### Screening crystals of three elements for a target band gap

Sought is the one among 11 crystals of three elements whose band gap equals 1.50 eV within 0.10 eV. Each candidate is calculated in turn with rSCAN using GPAW 26.7.0. With PBE, the crystal structures had been relaxed prior to the calculations reported here.

Already available for all candidates is the mean atomic mass, listed here.

\begin{tabular}{lrr}
\hline
candidate & structure & mean atomic mass (u) \\
\hline
ZnCdO2 & P4/mmm & 52 \\
SnSiO4 & Cmmm & 35 \\
RbSnBr3 & cubic perovskite & 89 \\
GaAlSb2 & P-4m2 & 85 \\
Li8TiO6 & R-3 & 13 \\
TlAuBi2 & P4/mmm & 205 \\
Sb2AsP & P-4m2 & 87 \\
ZrSiO4 & Cmmm & 31 \\
InNi6Bi & Pmm2 & 84 \\
ZnCdSe2 & R3m & 84 \\
TiSiO4 & Cmmm & 23 \\
\hline
\end{tabular}

Earlier results for crystals of three elements show that those with a higher mean atomic mass mostly have a smaller band gap. This guides the choice of candidates.

For Li8TiO6, the first candidate, the result is 3.71 eV.

Too high. Moving to a higher mean atomic mass, the next choice is RbSnBr3 (89 u), which yields 0.76 eV.

Since the result is too low, the next candidate has a lower mean atomic mass. ZnCdO2, with 52 u, gives 0.00 eV.

Against the rule of thumb, ZnCdO2 moved the result away from the target. Clearly the mean atomic mass is not the only factor, and the search goes on. The next candidate, TiSiO4, has a lower mean atomic mass (23 u), as the last result was too low. It gives 1.48 eV.

That is close enough to 1.50 eV, so the search stops after four runs.